The task is to find the pressure at which H4CN2O (P2_12_12) has a band gap of 4.916 eV, allowing a deviation of 0.020 eV. To do so, we perform calculations with rVV10 in the unnamed plane-wave code. The calculations can be carried out only at the following settings: 0, 0.5, 1 and 2 GPa.

A first calculation is made at 2 GPa. The result is 5.235 eV. Since the first run sat at the edge of the available settings and its value was too high, the remaining settings all lie on one side. Of these, 0.5 GPa is tried next and gives 5.113 eV. We are still short of the target, although the direction is right. We therefore proceed to 0 GPa and find 4.906 eV. This lies within the tolerance, and we stop the search at this point. An interpolation between the runs suggests that the value of exactly 4.916 eV corresponds to roughly 0.024 GPa.